For Sn2Pb3Te3Se2 (I4mm) we set out to find the pressure at which its lattice parameter a reaches 4.3919 Å, within 0.0090 Å, by calculation with PET-OMat-S in UPET 0.3.1. Only the settings 0, 2, 4 and 6 GPa were available for runs, and no values between them have been computed.

At 0 GPa, the first calculation returned 4.5088 Å.

Since pressure usually shortens the lattice parameters, and the value found so far was too high, the search shifted to 4 GPa, where the result was 4.3870 Å.

The result matches the target of 4.3919 Å within the tolerance, and with two runs made the search was finished.